### Identifying a crystal with the target band gap among crystals of space group R3 that contain oxygen

The aim is to find, among 10 crystals of space group R3 that contain oxygen, a crystal whose band gap is within 0.09 eV of 3.41 eV. Each candidate is calculated in turn with MS2 in GPAW 26.7.0. All crystal structures were relaxed beforehand with r2SCAN.

The mean atomic mass of each candidate is already known:

| candidate | mean atomic mass (u) |
|---|---|
| ScIn3O6 | 48.54 |
| ScGa3O6 | 35.01 |
| GaIn3O6 | 51.02 |
| Lu3GaO6 | 69.06 |
| ScGaIn2O6 | 44.03 |
| Sc3GaO6 | 30.06 |
| LuAlGa2O6 | 43.74 |
| Mg2TiGeO6 | 26.51 |
| ZnCuSn2O6 | 46.23 |
| Sc2GaInO6 | 37.04 |

For crystals of space group R3 that contain oxygen, earlier results indicate that the band gap is mostly smaller where the mean atomic mass is higher. This guides the choice.

We start with ScIn3O6, whose band gap comes out as 2.37 eV.

This is too low, so a crystal with a lower mean atomic mass follows: Sc2GaInO6 (37.04 u), which gives 3.51 eV.

Too high. The next candidate has a higher mean atomic mass: LuAlGa2O6, at 43.74 u, gives 3.42 eV.

This result is within tolerance of the target, so this is the crystal sought.